Biaxial strain in the (001) plane required for a target mean nearest-neighbour distance in Al4Sb3P (Pmm2)

Calculations with PBE in CP2K 2026.2 are used to find the biaxial strain in the (001) plane at which Al4Sb3P (Pmm2) has a mean nearest-neighbour distance of 2.5544 Å, within 0.0020 Å. Only the settings -1, 0, +1 and +2 % are available for runs.

A value of 2.5691 Å results from the initial run at +2 %. The value obtained so far is too high. Since stretching a crystal usually moves its atoms apart, 0 % was run next, and 2.5509 Å was obtained. Since the target falls between the values at 0 % and +2 %, the next run is made at +1 %, between them. It gives 2.5601 Å. The search ends without a setting being found. The results for 0 % and +1 %, which are neighbours among the available settings, enclose 2.5544 Å, yet both lie outside the tolerance. 0 % comes closest, at 2.5509 Å. By linear interpolation, 2.5544 Å would be reached at about +0.4 %.

A complete list of the runs, in the order in which they were carried out, is given below.

| strain (%) | mean nearest-neighbour distance (Å) |
|---|---|
| 2 | 2.5691 |
| 0 | 2.5509 |
| 1 | 2.5601 |